# Searching crystals that contain bismuth for a wanted maximum zone-centre phonon frequency without LO shift

We're looking through 14 crystals that contain bismuth for a maximum zone-centre phonon frequency without LO shift of 163 cm⁻¹, with a tolerance of 20 cm⁻¹. The maximum zone-centre phonon frequency without LO shift of each candidate is calculated with SevenNet-l3i5 in SevenNet as we go.

For every candidate, we already know the mean atomic mass, listed here:

| candidate | structure | mean atomic mass (u) |
|---|---|---|
| Ge3Bi2Te3Se3 | C2/m | 114.14 |
| NaNbBi2O6 | P4mm | 62.98 |
| LaAl2BiO6 | P4/mmm | 49.78 |
| NbBiO5 | Cc | 54.55 |
| NbPb2BiO6 | I4/m | 81.23 |
| GaPb2BiO6 | Fm-3m | 78.91 |
| Ba6Na2BiSbO12 | R-3 | 63.30 |
| Ag3Bi2SbTe6 | P-3m1 | 135.74 |
| CuAuSnBi | P3m1 | 147.05 |
| Zr6BiSb | P-6m2 | 109.76 |
| FeRuBi2O6 | R3 | 67.09 |
| MgBi2 | P6/mmm | 147.42 |
| Ag3Bi2SbO6 | P-3m1 | 79.94 |
| SrCuBiO3 | Cmcm | 68.02 |

Here is what guides the choice: among crystals that contain bismuth, a higher mean atomic mass mostly goes with a lower maximum zone-centre phonon frequency without LO shift, going by earlier results.

1. Our first calculation is for LaAl2BiO6, which comes to 681 cm⁻¹.
2. That is too high, so a crystal with a higher mean atomic mass comes next: Ge3Bi2Te3Se3, with a mean atomic mass of 114.14 u. It gives 139 cm⁻¹.
3. Taking a straight line through the last two results, the target lands at a mean atomic mass near 111.29 u, so we try Zr6BiSb, at 109.76 u, and get 158 cm⁻¹.

That matches 163 cm⁻¹, so the search ends here after three runs.